To find the thickness of a film with (001) faces that brings the mean nearest-neighbour distance of Pd (fcc) to 2.7283 Å, within a tolerance of 0.0020 Å, a sequence of PBEsol calculations was run with VASP. It should be kept in mind that the available settings are limited to 3.9, 7.8, 11.6 and 15.5 Å.

At 7.8 Å, the initial calculation yields 2.7138 Å.

The result falls short of the target, but one run alone does not reveal which way to move, so a further calculation at 11.6 Å follows and gives 2.7231 Å.

Continuing in the same direction, the next run at 15.5 Å returns 2.7279 Å.

This value is within the tolerance of the target, so no further runs were needed, and the search was complete after three runs.